Task: find the pressure at which CdAg (CsCl type) has a lattice parameter a of 3.272 Å, give or take 0.003 Å. Each run uses PET-OMAD-S in UPET. Only a fixed set of settings is allowed: 0, 1.5, 3 and 6 GPa.

The first run is at 0 GPa. It gives 3.308 Å.

The current value is too high. It is known that pressure usually shortens the lattice parameters. This points towards 1.5 GPa, which gives 3.291 Å.

On a straight line through the last two results, the target lies at about 3.2 GPa. At 3 GPa, the nearest available setting, we get 3.274 Å.

This is within the tolerance, so the search ends.